Which of the crystals of three elements has the wanted formation energy

We search 13 crystals of three elements for one whose formation energy equals -2.432 eV/atom within 0.100 eV/atom. Each candidate in turn gets a calculation with PBEsol in Quantum ESPRESSO.

Earlier calculations give the mean nearest-neighbour distance of each candidate, as the following table lists.

| candidate | structure | mean nearest-neighbour distance (Å) |
|---|---|---|
| NbAl6W | P4/mmm | 2.6939 |
| La2SO6 | C2/c | 1.8798 |
| CoNi2Si6 | Immm | 2.3012 |
| Rb2SnCl6 | Fm-3m | 2.6955 |
| Sn4SeS3 | Pm-3m | 2.8989 |
| Ga3BP4 | P-43m | 2.1513 |
| PtRuW6 | P4/mmm | 2.7798 |
| V3AlC2 | P6_3/mmc | 2.1191 |
| Mo2AlN | P6_3/mmc | 2.2980 |
| Pb3Te2S | P-3m1 | 3.0921 |
| KGa2In | Heusler | 3.1156 |
| TiCo4Mo | F-43m | 2.4361 |
| AlBi3O6 | R3 | 2.0607 |

To choose among the candidates, the search uses what earlier results show for crystals of three elements, namely that a larger mean nearest-neighbour distance mostly comes with a higher formation energy.

Starting with V3AlC2, we find a formation energy of -0.603 eV/atom.

A smaller mean nearest-neighbour distance should bring the value down, so we try La2SO6 (1.8798 Å) and find -2.824 eV/atom.

From a straight line through the last two results, the target corresponds to a mean nearest-neighbour distance of about 1.9220 Å. Of the crystals left, AlBi3O6 (2.0607 Å) fits best and returns -1.581 eV/atom.

The results collected so far and the rule behind the search point to a mean nearest-neighbour distance between 1.8798 Å and 2.0607 Å. The untried candidates do not reach into this window, so the search closes without a find. Of the crystals computed, La2SO6 comes closest, with -2.824 eV/atom.